This search asks at which thickness of a film with (0001) faces the minimum direct gap of Al2O3 (R-3c) reaches 3.48 eV, within 0.08 eV. PBE calculations in SIESTA answer it. All structures use geometries that PBEsol relaxed beforehand. The data set contains runs at 4.3, 8.7, 13 and 17.4 Å only.

The search begins at 13 Å, which gives 5.07 eV. The result exceeds the target. To learn which way to move, we add a run at 4.3 Å and get 3.53 eV. This lies within the tolerance, so the search stops.